The task is to bring the maximum zone-centre phonon frequency without LO shift of GeSn2C (P-4m2) to 463 cm⁻¹, within 2 cm⁻¹, by changing the pressure. Each run is a PET-OMat-S calculation in UPET. The choice is limited to 0, 2, 4 and 6 GPa. A run at a setting in between is not possible.

At 0 GPa, the first run gives 448 cm⁻¹. We started at an extreme setting. The value there is too low. This leaves settings on one side only. Next comes 4 GPa, with a result of 469 cm⁻¹.

The linear estimate from the last two runs is about 2.9 GPa. The closest setting we can use is 2 GPa. There the result is 463 cm⁻¹. It is within the tolerance. So three runs were enough to reach the target.